We want to find the shear strain between [0001] and [11-20] at which Ru (hcp) has a mean nearest-neighbour distance of 2.654 Å, give or take 0.002 Å. The runs use GFN1-xTB in tblite. The choice is limited to 0, +1.5, +3 and +4.5 %. Runs at other settings are not possible.

The search begins at +1.5 %, with a result of 2.670 Å.

Since the result is too high and the direction is not yet known, a second run follows at +3 %, giving 2.654 Å.

This is within the tolerance, so the search ends here.